### Finding the strain along [010] under uniaxial stress that gives Sn2TeS3 (C2) a target volume per atom

This work finds, by r2SCAN calculations with VASP, the strain along [010] under uniaxial stress for which the volume per atom of Sn2TeS3 (C2) equals 31.91 Å³ to within 0.02 Å³. Runs are available at -2.4, -1.6, -0.8 and 0 % and at no intermediate values.

The first run, at 0 %, gives 32.25 Å³.

Because stretching a crystal usually gives it more volume, a result that is too high points to -1.6 % as the next setting. This run gives 31.92 Å³.

Agreement with the target of 31.91 Å³ is within the tolerance, which concludes the search after two runs.